### Finding the biaxial strain in the (100) plane that gives TaW3Se3S5 (Cm) a chosen mean nearest-neighbour distance

For TaW3Se3S5 (Cm), the mean nearest-neighbour distance depends on the biaxial strain in the (100) plane. The search seeks a mean nearest-neighbour distance of 2.448 Å, within 0.001 Å. The calculations use VASP with rev-vdW-DF2. Runs can be made at -2, -1, 0, +1 and +2 % only.

The first run, at +1 %, gives 2.459 Å. The last result was too high. In general, stretching a crystal usually moves its atoms apart. This led to -1 % as the next setting, with a result of 2.448 Å. This is close enough to the target. The search took two runs in all.